This search goes through 16 crystals that contain fluorine, calculating one elastic constant C12 at a time with PBEsol in VASP, until one comes within 2.00 GPa of 11.45 GPa. We start from the volume per atom of each candidate, which earlier calculations have already provided:

| candidate | volume per atom (Å³) |
|---|---|
| Cs2SnF6 (Fm-3m) | 21.018 |
| CsF (CsCl type) | 23.151 |
| K2NiF6 (Fm-3m) | 14.560 |
| LiBF4 (P-43m) | 9.872 |
| HfTeF2 (P4/mmm) | 23.043 |
| BaGeF6 (R-3m) | 13.676 |
| KZnF3 (cubic perovskite) | 13.367 |
| Cs2ScAgF6 (Fm-3m) | 17.730 |
| BaSiF6 (R-3m) | 12.907 |
| NaScF4 (R-3m) | 12.109 |
| KBrF4 (I4/mcm) | 17.632 |
| LiMgF3 (cubic perovskite) | 11.523 |
| AuF (I4_1/amd) | 18.429 |
| SrBrF (P4/nmm) | 21.271 |
| SrZnAsF (P4/nmm) | 18.730 |
| CoF2 (rutile) | 11.279 |

Among crystals that contain fluorine, earlier results suggest that the elastic constant C12 is mostly lower when the volume per atom is larger. The search makes use of this trend.

A first calculation for KBrF4 gives 18.38 GPa. Since the result is above the target, we look for a larger volume per atom. SrZnAsF, at 18.730 Å³, gives 23.58 GPa. Against the rule of thumb, SrZnAsF took us further from the target. The volume per atom is clearly not the only factor, so the search continues. Since the result is above the target, we look for a larger volume per atom. Cs2SnF6, at 21.018 Å³, gives 11.11 GPa. The search ends here, as this crystal matches what we were looking for.